### Biaxial strain in the (0001) plane required for a target strain normal to the plane in MgHgS2 (R3m)

For MgHgS2 (R3m), the biaxial strain in the (0001) plane that gives a strain normal to the plane of −1.98 % within 0.20 % is determined with PET-MAD-S 1.6, using UPET. No settings other than -3, -1.5, +1.5 and +3 % can be used for runs.

The first run, at −3 %, gives 2.74 %. Because a crystal that is stretched in a plane usually gets thinner across it, and the value so far is too high, the search was moved to +1.5 %. A value of −1.31 % was found. The change was in the right direction but too small. A further step to +3 % is made and gives −2.55 %. The search ends without a setting being found. The results for +1.5 % and +3 %, which are neighbours among the available settings, enclose −1.98 %, yet both lie outside the tolerance. +3 % comes closest, at −2.55 %. By linear interpolation, −1.98 % would be reached at about +2.3 %.